## Target minimum direct gap for AlAs (zinc blende): search over the biaxial strain in the (111) plane

We search for the biaxial strain in the (111) plane that brings the minimum direct gap of AlAs (zinc blende) to 1.56 eV ± 0.02 eV. All runs use PBE in ABINIT. The available settings are -1, 0, +1 and +2 %. No other settings can be run.

At 0 %, the first run gives 1.76 eV. The value is above the target. To find the direction, we run at +1 % and get 1.56 eV. This lies within the tolerance. The search stops here, after two runs.